This section determines the strain along [001] under uniaxial stress at which the density of TiAlIrRu (P4mm) reaches 11.00 g/cm³, within 0.01 g/cm³, using r2SCAN calculations in VASP. Calculations are available only at the settings -1.5, 0, +1.5 and +3 %.

The search begins at 0 %, where the result is 10.91 g/cm³.

It is known that stretching a crystal usually lowers its density. As the result so far is too low, the search moves to −1.5 %, where the value is 11.00 g/cm³.

This satisfies the tolerance, which concludes the search.